At what biaxial strain in the (001) plane does the in-plane stress of Ge3Sn2Se5 (C2/m) come to -1.8 GPa, within a tolerance of 0.2 GPa? Calculations with PET-OMAD-S in UPET are used to find out. Calculations for this entry are available only at -2, -1, +1 and +2 %.

A first calculation at -1 % returns -1.0 GPa. Given that more stretching needs more tensile stress, a result that is too high calls for a move toward -2 %. The run there gives -1.9 GPa. With this the result falls inside the tolerance, so no further runs are needed.